Finding the biaxial strain in the (110) plane that gives TiN (rock salt) its target density

At which biaxial strain in the (110) plane does the density of TiN (rock salt) come to 5.468 g/cm³, within 0.020 g/cm³? We answer this with MEAM runs in LAMMPS. The setup allows runs at -1.5, 0, +1.5 and +3 % and at no other settings.

We start at +1.5 % and get 5.238 g/cm³. The value so far is too low. Since stretching a crystal usually lowers its density, the next run moves to 0 %, which gives 5.346 g/cm³. A straight line through the last two runs reaches the target at about -1.7 %. The nearest available setting is -1.5 %, and it gives 5.456 g/cm³. The result falls within the tolerance, and the search ends.